Selecting a crystal by its ionisation energy from among sheets that contain indium

Which of the 10 sheets that contain indium reaches an ionisation energy of 5.20 eV, within 0.02 eV? The candidates are calculated in turn with LDA, using VASP. The table below lists the mean nearest-neighbour distance of every candidate, taken from earlier calculations.

| candidate | form | mean nearest-neighbour distance (Å) |
|---|---|---|
| GaInTe2 | single layer | 2.65 |
| InBiS3 | single layer | 2.62 |
| GaInSe2 | 2 layers | 2.53 |
| InTe | turned 180°, Te over In | 2.78 |
| Ga5In3Se8 | single layer | 2.47 |
| InSe | 3 layers | 2.62 |
| In2TeSe | 2 layers | 2.71 |
| In3TeSeS | single layer | 2.59 |
| In2Se3 | single layer | 2.58 |
| GaIn3Se3S | single layer | 2.50 |

Since earlier results for sheets that contain indium show that a larger mean nearest-neighbour distance mostly comes with a lower ionisation energy, the candidates are chosen with this in mind. We begin with In2Se3, which gives 5.56 eV. The value is above the target, which points to a larger mean nearest-neighbour distance. Accordingly, In2TeSe (mean nearest-neighbour distance 2.71 Å) is calculated and gives 5.60 eV. The result for In2TeSe moved away from the target, against the rule of thumb, so the mean nearest-neighbour distance is not all that counts. The search continues. Since the value lies above the target, InTe follows, with its larger mean nearest-neighbour distance of 2.78 Å. It yields 5.19 eV. This agrees with the target of 5.20 eV within the tolerance, which identifies the crystal sought after three runs.